Tuning the mean nearest-neighbour distance of CuCl (zinc blende) through the share of Cu replaced by Ag

Which share of Cu replaced by Ag brings the mean nearest-neighbour distance of CuCl (zinc blende) to 2.65 Å, within 0.01 Å? revPBE calculations in SIESTA give the answer. Calculations can be done at 0, 25, 50, 75 and 100 % and at no other settings.

At 50 %, the first run gives 2.46 Å.
Too low. One run gives no direction, so the second is at 100 %, giving 2.65 Å.
That is close enough to the target of 2.65 Å, and the search stops after two runs.